### Searching among crystals of space group Pmmm for a target mean nearest-neighbour distance

Task: among 14 crystals of space group Pmmm, find one with a mean nearest-neighbour distance of 2.5884 Å to within 0.0200 Å. Candidates are calculated one after another with PBEsol in Quantum ESPRESSO 7.5.

For guidance, the mean atomic mass of each candidate, already known:

```
candidate,mean atomic mass (u)
MgAgHBr2,58.6
HfTaB4,67.1
Zr5TiN6,49.0
ZrTi2PdSi4,50.7
Nb2WMoO8,49.5
Hg3Sb,180.9
HfSnO4,60.2
FeCoNiPd,70.0
Sc2AlInN4,36.0
CoNiPdPt,104.8
Hf3TiO8,59.3
HfTiO4,48.4
FeCoNi2,58.0
FeCoNiPt,92.1
```

Among crystals of space group Pmmm, a higher mean atomic mass mostly goes with a larger mean nearest-neighbour distance in earlier results. We use that to guide the choice.

Run 1 is MgAgHBr2, and the mean nearest-neighbour distance comes out as 2.4273 Å.

Below target. Next is FeCoNiPd, with a higher mean atomic mass (70.0 u). Result: 2.5294 Å.

Too low, so we chose FeCoNiPt, with a higher mean atomic mass of 92.1 u. It gives 2.5443 Å.

That falls short. Trying a higher mean atomic mass with CoNiPdPt (104.8 u) gives 2.5985 Å.

So this crystal is the one the search was after. Done after four runs.